**Screening of elemental crystals for a target bulk modulus**

Calculations with PBEsol in VASP 6.6.1 are performed on one candidate at a time to find which of 13 elemental crystals has a bulk modulus of 45 GPa, within 10 GPa.

As a starting point, the mean nearest-neighbour distance of each candidate, as determined in earlier calculations, is shown below.

| candidate | structure | mean nearest-neighbour distance (Å) |
|---|---|---|
| Sn | Cmmm | 3.02 |
| Cr | bcc | 2.44 |
| Cu | R-3m | 2.52 |
| Sn | diamond | 2.83 |
| Ba | I4/mmm | 4.22 |
| Sb | P6/mmm | 3.06 |
| Zr | fcc | 3.16 |
| Ca | P6_3/mmc | 3.85 |
| Ge | I4_1/amd | 2.65 |
| Ca | fcc | 3.86 |
| Ir | fcc | 2.71 |
| Hf | hcp | 3.09 |
| Au | hcp | 2.86 |

Earlier results for elemental crystals show that those with a larger mean nearest-neighbour distance mostly have a lower bulk modulus. This trend was used to guide the choice of candidates.

For Ge, the first crystal calculated, the bulk modulus comes out as 80 GPa. The result lies above the target. Accordingly, Sn (diamond), whose mean nearest-neighbour distance of 2.83 Å is larger, is calculated next and gives 42 GPa. This crystal meets the target within the tolerance and is thus the one being looked for.